One candidate at a time, HSE06 calculations in VASP give the minimum direct gap of 10 crystals that contain magnesium until one reaches 2.0 eV, within 0.1 eV. The volume per atom of every candidate is known from earlier calculations and listed below.

```
candidate         volume per atom (Å³)
MgVPO6 (Cm)                      12.13
Mg2C3 (Pnnm)                     12.52
Mg3CdTe4 (P-43m)                 34.07
MgHgS2 (R-3m)                    24.34
Mg5ZnO6 (P-6m2)                  11.06
MgHgTe2 (I-42d)                  34.51
MgSe (P4_2/mnm)                  27.39
MgZrAlIr (F-43m)                 16.41
Mg3HgTe4 (P-43m)                 34.09
MgSe (wurtzite)                  26.28
```

Earlier results for crystals that contain magnesium show that a larger volume per atom mostly goes with a smaller minimum direct gap. This guides the choice.

1. The first candidate is Mg2C3. Its minimum direct gap comes out as 3.5 eV.
2. To bring the value down, the next candidate has a larger volume per atom: MgSe (P4_2/mnm) (27.39 Å³). It returns 3.6 eV.
3. Against the tendency, MgSe (P4_2/mnm) landed further from the target. Clearly volume per atom alone does not decide. To bring the value down, the next candidate has a larger volume per atom: MgHgTe2 (34.51 Å³). It returns 1.6 eV.
4. The last two points suggest, on a straight line, a volume per atom of about 33.09 Å³. With 34.07 Å³, Mg3CdTe4 is the closest remaining choice, giving 2.7 eV.
5. Too high. A crystal with a larger volume per atom comes next: Mg3HgTe4, at 34.09 Å³. It gives 2.0 eV.

That matches 2.0 eV within the tolerance, so this is the crystal.